Which pressure gives Ca2ZrSnO6 (P4/mmm) a lattice parameter c of 7.933 Å, to within 0.007 Å? We find out by calculating with PET-MAD-S 1.6+D3(BJ) in UPET. The runs are limited to 0, 2.5, 5, 7.5 and 10 GPa, and nothing in between.

Our first try is at 0 GPa, and it comes out at 8.070 Å. Right now we are too high. Here the physics helps: pressure usually shortens the lattice parameters. That points us to 2.5 GPa, which gives 8.033 Å. A straight line through the last two runs hits the target at about 9.3 GPa. The nearest setting we can use is 10 GPa, and it gives 7.933 Å. Close enough: the result sits within the tolerance, so the search ends here.